### Using the pressure to reach a given density for SrCaSn2O6 (Fm-3m)

At what pressure does the density of SrCaSn2O6 (Fm-3m) reach 5.57 g/cm³, to within 0.01 g/cm³? We answer this with calculations using PBE+D3 in SIESTA. The set of available settings is limited to 0, 2.5, 5 and 7.5 GPa.

A first run at 2.5 GPa yields 5.65 g/cm³. The value so far is too high. Since pressure raises the density, the next setting should be 0 GPa, which gives 5.56 g/cm³. That is within the tolerance, so the search finishes after two runs. If we interpolate between the runs, exactly 5.57 g/cm³ corresponds to about 0.28 GPa.